Among 12 crystals that contain phosphorus, we look for one whose band gap comes to 7.688 eV, with a tolerance of 0.300 eV. We compute the band gap candidate by candidate, using HSE06@PBE in GPAW. For the geometry, we rely on a prior relaxation with PBEsol.

For every candidate, the mean atomic mass is already known. The table shows these values.

```
candidate,mean atomic mass (u)
AlGa2As2P (I-4m2),57.9
CaCd2P2 (P-3m1),65.4
Al3GaAs3P (Pm),50.8
BaPCl (Cc),67.9
NaCdP (P6_3mc),55.5
Al2Ga2InP5 (Pm),46.3
Al8Sb4AsP3 (R3m),54.4
Ag6AsPS8 (Pm),63.1
LiCdPO4 (Pnma),30.6
P2O5 (Fdd2),20.3
SiP2O7 (P2_1/c),20.2
GaInBP3 (P3m1),48.0
```

Earlier results show a trend for crystals that contain phosphorus. When their mean atomic mass is higher, their band gap is mostly smaller, so I let this guide the choice.

The first candidate is CaCd2P2, and its band gap is 1.693 eV. This is below the target, so we pick a crystal with a lower mean atomic mass next: P2O5, with a mean atomic mass of 20.3 u. It gives 7.604 eV. That is close enough to 7.688 eV, and the search ends with this crystal.